At which strain along [001] under uniaxial stress does SrSi2 (I4_1/amd) reach a density of 3.449 g/cm³, within 0.004 g/cm³? We determine this by r2SCAN calculations with VASP 6.6.1. For this question, only the settings -2.4, -1.2, 0, +1.2 and +2.4 % are open to us in the runs.

We start at 0 % and obtain 3.495 g/cm³.
Known from physics: stretching a crystal usually lowers its density. With the current value too high, the search moves to +1.2 % and obtains 3.474 g/cm³.
A straight line through the last two runs reaches the target at about +2.6 %. The nearest available setting is +2.4 %, which gives 3.451 g/cm³.
That is close enough to the target, and no further run is needed.